# Searching crystals of three elements for a wanted minimum direct gap

Question: which of 9 crystals of three elements reaches a minimum direct gap of 4.22 eV, to within 0.10 eV? Candidates are run one after another with MS2 in VASP. These calculations start from structures that were relaxed with PBE beforehand. Here is the mean atomic mass of every candidate, known beforehand:

```
candidate                  mean atomic mass (u)
CaCdF4 (P4/mmm)                           38.08
Si4GeSn (Imm2)                            50.61
TiPbSe3 (Amm2)                            98.40
Zr3Si3N8 (Pm)                             33.57
Mg2SeS (P3m1)                             39.91
SiGeO4 (F-43m)                            27.45
BaSnO3 (cubic perovskite)                 60.81
ScInN2 (Cm)                               46.95
ScAlO3 (Pnma)                             23.99
```

In earlier results for crystals of three elements, the ones with a higher mean atomic mass have mostly had a smaller minimum direct gap. We use this to pick the next candidate.

1. First up is BaSnO3. Its minimum direct gap comes out at 1.32 eV.
2. Too low. We move to a lower mean atomic mass and try ScAlO3 (23.99 u), which gives 5.24 eV.
3. From the last two results, a straight line suggests a mean atomic mass of roughly 33.57 u. We try Zr3Si3N8 (33.57 u), the nearest remaining, and get 2.15 eV.
4. The last two results, joined by a straight line, point to a mean atomic mass near 27.15 u. Of the remaining crystals, SiGeO4 fits best (27.45 u). Its result is 4.22 eV.

That fits, so the search stops with this crystal.